For AgBr (rock salt), the entropy at 298 K depends on the share of Ag replaced by Li. Runs with PET-OMAD-S in UPET are used to find where it equals 35.7 J/(K·mol of atoms), within 0.8 J/(K·mol of atoms). The settings open to calculation are 0, 25, 75 and 100 %.

The search starts at 25 %, where the value is 50.2 J/(K·mol of atoms). The value exceeds the target. To learn the direction, we try 75 %, which gives 42.2 J/(K·mol of atoms).

The target is still ahead. The next setting, 100 %, gives 36.2 J/(K·mol of atoms). The result falls within the tolerance around the target. The search is complete after three runs.

The runs discussed so far are summarised in the table below, in the sequence in which they were performed.

```
share replaced (%)  entropy at 298 K (J/(K·mol of atoms))
25                                                   50.2
75                                                   42.2
100                                                  36.2
```